The aim is to find the strain along [100] under uniaxial stress at which the volume per atom of Zn3SeS2 (Cm) reaches 20.91 Å³, within 0.01 Å³. Calculations with Stillinger-Weber in LAMMPS 22 Jul 2025 are used to answer this. Calculations are available only at the settings -2.4, -1.6, -0.8 and 0 %.

Starting at −1.6 %, the calculation produces 20.85 Å³.

It is established that stretching a crystal usually gives it more volume. Since the value so far is too low, the search moved to 0 %, where the calculation gave 20.97 Å³.

The last two results, joined by a straight line, point to about −0.80 %. Since the nearest available setting is −0.8 %, the next run is made there. It gives 20.91 Å³.

This meets the target of 20.91 Å³ within the tolerance, and the search concludes after three runs.